The biaxial strain in the (001) plane is sought at which LaAlO3 (cubic perovskite) has a band gap of 3.148 eV, within 0.020 eV, using calculations with PBE in SIESTA. Calculations are available only at 0, +0.8, +1.6 and +2.4 %.

The first run, at 0 %, gives 3.437 eV.

The value from the first run, made at an extreme setting, exceeds the target. With the search thus confined to one side, +0.8 % follows and gives 3.286 eV.

A straight line through the last two runs reaches the target at about +1.53 %. The nearest available setting, +1.6 %, gives 3.141 eV.

The result meets the target of 3.148 eV within the tolerance, so the search stops here.